To find the biaxial strain in the (001) plane that brings the volume per atom of MgCd2HgSe4 (I-42m) to 28.17 Å³ (within 0.04 Å³), a series of HSE06 calculations was run in the unnamed plane-wave code. Runs are available only at -2.4, -1.2, 0, +1.2 and +2.4 %.

Run 1 was made at +1.2 % and gave 28.61 Å³. At this stage the value is too high. Given that stretching a crystal usually gives it more volume, -1.2 % is the setting to try. It returns 28.19 Å³. The result meets the target (28.17 Å³) within tolerance. Search complete.